Among 11 films that contain strontium, which one has an electron affinity of 1.429 eV (within 0.060 eV)? We compute candidates singly with r2SCAN in VASP 6.6.1.

For each candidate, the table gives the band gap known from earlier calculations.

| candidate | crystal structure | film | band gap (eV) |
|---|---|---|---|
| SrCaPCl(110) | P4/mmm | 9.1 Å | 1.161 |
| SrBrF(100) | P4/nmm | 8.3 Å | 5.049 |
| Sr2MgWO6(100) | I4/m | 5.5 Å | 3.064 |
| Sr2PdO3(010) | Immm | 7.9 Å | 0.371 |
| SrCuAs(11-20) | P6_3/mmc | 8.4 Å | 0.784 |
| SrTe(001) | – | 13 Å, Sr at the surface | 2.276 |
| BaSrCa2Sb2O(100) | I4mm | 4.8 Å | 0.964 |
| Sr2FeO3(010) | Immm | 7.6 Å | 0.532 |
| SrZrO3(001) | Pnma | 5.8 Å | 3.897 |
| SrHfO3(100) | Pnma | 5.8 Å | 3.702 |
| SrCaZn4P4(010) | C2/m | 6.0 Å | 1.101 |

To choose candidates, we use a trend from earlier results: among films that contain strontium, a larger band gap mostly comes with a smaller electron affinity. We start with Sr2FeO3(010), which gives 1.702 eV. We need a larger band gap and take SrCaPCl(110), with 1.161 eV. It returns 2.343 eV. Contrary to the rule, SrCaPCl(110) lands further from the target, so other factors besides the band gap matter. We continue. Since the value is too high, we choose SrHfO3(100), with a larger band gap of 3.702 eV, and obtain 1.441 eV. With this the target 1.429 eV is reached, and this crystal is our answer. The search uses three runs.